This search runs through 10 crystals of space group Pm that contain antimony one by one. It stops at a maximum zone-centre phonon frequency without LO shift of 221 cm⁻¹, within 20 cm⁻¹. All calculations use PET-OMAD-S in UPET. Each candidate's mean atomic mass is listed below. No calculation is needed for it.

```
candidate    mean atomic mass (u)
Al2Ga2SbAs3                  67.5
Cu6SbAsS8                    52.2
Ga3In5Sb5P3                  92.8
Al3In3Sb5P                   88.8
Ga5In3Sb8                   104.2
AlB5Sb3N3                    40.7
AlGa4In3Sb8                 101.5
Si5GeSb8                     84.8
BaCaSb4                     110.7
GaIn3SbN3                    72.2
```

The choice is guided by earlier results for crystals of space group Pm that contain antimony. There, a higher mean atomic mass usually means a lower maximum zone-centre phonon frequency without LO shift.

The opening candidate, Si5GeSb8, yields 338 cm⁻¹. The value lies above the target. A candidate with a higher mean atomic mass is needed. Ga3In5Sb5P3, at 92.8 u, gives 310 cm⁻¹. That is too high. The next candidate has a higher mean atomic mass: Ga5In3Sb8, at 104.2 u. It gives 209 cm⁻¹. This is the crystal sought. The search ends after three runs.